Goal: find one of 12 crystals of space group P-4m2 with a mean nearest-neighbour distance of 3.16 Å, within 0.05 Å. Candidates are calculated one by one with PET-MAD-S 1.6 in UPET 0.3.1.

Known mean atomic mass of each candidate:

```
candidate     mean atomic mass (u)
Sr3Mg2Zr3                     73.1
ZrSeO                         62.1
NbAlO4                        30.6
Mg4Te3S                       64.0
LaTaO4                        64.0
Cs2Pb2Br3Cl3                 102.6
AlIn5As6                      87.6
Ca2Si3Pb3                     98.3
Ca2Ge3Pb3                    115.0
Cd4Te3S                      108.1
ZrHfNb2O8                     48.6
Ca2Sn3Pb3                    132.2
```

The choice follows a trend seen in earlier results for crystals of space group P-4m2. When the mean atomic mass is higher, the mean nearest-neighbour distance is mostly larger too.

The first candidate is NbAlO4. Its mean nearest-neighbour distance comes out as 1.90 Å.

The result is below the target. Next is Cs2Pb2Br3Cl3, whose mean atomic mass is higher, at 102.6 u. It gives 3.12 Å.

This crystal is the match. The search took two runs.